Matching a target minimum direct gap within a set of crystals that contain zinc

Here the search is over 9 crystals that contain zinc for a minimum direct gap of 0.74 eV, allowing 0.04 eV. The calculations are done one at a time with PBEsol+D3 in GPAW. Before these calculations, the structures had been relaxed with a different method, PBEsol. The table below lists the mean atomic mass of each candidate, which is known in advance.

<table>
<tr><th>candidate</th><th>structure</th><th>mean atomic mass (u)</th></tr>
<tr><td>ZnSO4</td><td>F-43m</td><td>26.9</td></tr>
<tr><td>Mg2ZnCdO4</td><td>Pm</td><td>36.3</td></tr>
<tr><td>ZnHgPbTe3</td><td>Imm2</td><td>142.7</td></tr>
<tr><td>Zn3HgSe2S2</td><td>Amm2</td><td>77.3</td></tr>
<tr><td>CdZnS2</td><td>P3m1</td><td>60.5</td></tr>
<tr><td>MgZn2Te3</td><td>P3m1</td><td>89.6</td></tr>
<tr><td>MgZnSe2</td><td>P-4m2</td><td>61.9</td></tr>
<tr><td>Zn3CdSe2S2</td><td>Cmm2</td><td>66.3</td></tr>
<tr><td>Zn3Cd3SeS5</td><td>P3m1</td><td>64.4</td></tr>
</table>

In crystals that contain zinc, the mean atomic mass and minimum direct gap have tended to move in opposite directions in earlier results: a higher mean atomic mass mostly means a smaller minimum direct gap. That guides the search.

1. For the first calculation I took Zn3CdSe2S2. The result is 1.21 eV.
2. Too high, so the next choice is Zn3HgSe2S2, whose mean atomic mass is higher at 77.3 u. The result is 0.75 eV.

So this is the one, and the search ends after two runs.